Finding the share of P replaced by As that gives MoP (WC type) a chosen density

For MoP (WC type), the density should reach 8.1 g/cm³, within 0.1 g/cm³. The task is to find the share of P replaced by As at which this happens. Each run is a PBEsol calculation in the unnamed code. The set of possible settings is 0, 33.3, 66.7, 83.3 and 100 %, and no others can be run.

The search begins at 66.7 %. Here the result is 8.5 g/cm³. The first result is too high. It is not yet clear which way to go. To find out, a run at 100 % follows. It gives 9.0 g/cm³. I drew a straight line through the last two results. It meets the target at about 40 %. The nearest setting is 33.3 %, which gives 8.0 g/cm³. This value is close enough to 8.1 g/cm³. No further runs are needed.